Which of 9 crystals of space group R3 has a minimum direct gap of 2.24 eV, within a tolerance of 0.07 eV? To answer this, the minimum direct gap of individual candidates is calculated in turn with RPBE in SIESTA 5.4.2. The crystal structures used in these calculations had previously been relaxed with PBE. For all candidates, the mean atomic mass is known in advance and is given below.

| candidate | mean atomic mass (u) |
|---|---|
| ScAl2GaO6 | 26 |
| ScIn3O6 | 49 |
| Al2GaInO6 | 33 |
| LuAl2GaO6 | 39 |
| Al3GaO6 | 25 |
| Li7TaO6 | 23 |
| MgZnSiGeO6 | 29 |
| Li2TiWO6 | 34 |
| NaLiNb2O6 | 31 |

The choice of candidates draws on earlier results for crystals of space group R3, which indicate that a higher mean atomic mass mostly goes together with a smaller minimum direct gap.

The calculation for ScAl2GaO6, taken first, gives 4.27 eV. This value is too high, so a crystal with a higher mean atomic mass is considered next: ScIn3O6, whose mean atomic mass is 49 u. It gives 2.19 eV. This crystal is therefore the one that was sought, and the search ends after two runs.